This search asks which of 16 crystals that contain cobalt reaches a formation energy of 0.1287 eV/atom, with a tolerance of 0.0300 eV/atom. The calculations use PBEsol in GPAW 26.7.0 and treat the candidates one by one. Before calculating anything, we collect the known mean atomic mass of every candidate in a table.

```
candidate    structure  mean atomic mass (u)
ZrCo6SiGe5       P-6m2                 64.31
CoRhRu            P3m1                 87.64
Al2CoW          P4/mmm                 74.18
Mn3Co3Sn2        P-4m2                 72.38
Co3Pd3Si2Ge         Pm                 69.43
CoNi2Cu          I-4m2                 59.97
Fe2Co6NiSi3     I4/mmm                 50.69
TaCo2Mo           Pmmm                 98.69
Co3NiSi3Ge          Pm                 49.05
V2Co9W             R3m                 68.01
Co3Pd2PtSi3       Amm2                 74.33
Co2CuAg3          P2/m                 84.17
Al6CoNiRu         P3m1                 42.29
CoRuSi2Sb2         R3m                 76.62
FeCoNiW           Cmme                 89.33
CdCo3O4             Pm                 44.15
```

To choose among the candidates, we rely on earlier results for crystals that contain cobalt. In those, a higher mean atomic mass has mostly been accompanied by a higher formation energy.

We begin with Co3NiSi3Ge, whose formation energy comes out as -0.5274 eV/atom.

The result is too low. Following our rule, we turn to CoRhRu, which has a higher mean atomic mass of 87.64 u, and obtain 0.1172 eV/atom.

This crystal therefore meets the target of 0.1287 eV/atom within the tolerance, and the search stops after two runs.